For HfSe2 (CdI2 type), we look for the biaxial strain in the (0001) plane that gives a volume per atom of 22.273 Å³ (within 0.050 Å³). Calculations with LDA in SIESTA will tell us. Runs are possible at -3, -2, -1 and 0 %, and at no other setting.

The first run is at 0 %. It gives 22.956 Å³.
We are too high at the moment. Recall that stretching a crystal usually gives it more volume. This points us to -2 %, which gives 22.267 Å³.
This is close enough to the target of 22.273 Å³. We stop here.
For the exact target of 22.273 Å³, interpolation between the runs gives about -1.98 %.